Tuning the minimum direct gap of TiZnCdSe4 (I-4) by biaxial strain in the (001) plane

For TiZnCdSe4 (I-4), the biaxial strain in the (001) plane is sought at which the minimum direct gap equals 1.20 eV to within 0.02 eV. The runs use PBEsol in VASP 6.6.1. Calculations can be done at -3, -1.5, 0, +1.5 and +3 % and at no other setting.

The first run, at 0 %, gives 1.30 eV.

The value is too high. Since a single run does not show the direction, a second one follows at −1.5 % and gives 1.21 eV. With 1.21 eV at −1.5 %, the target of 1.20 eV is met after two runs.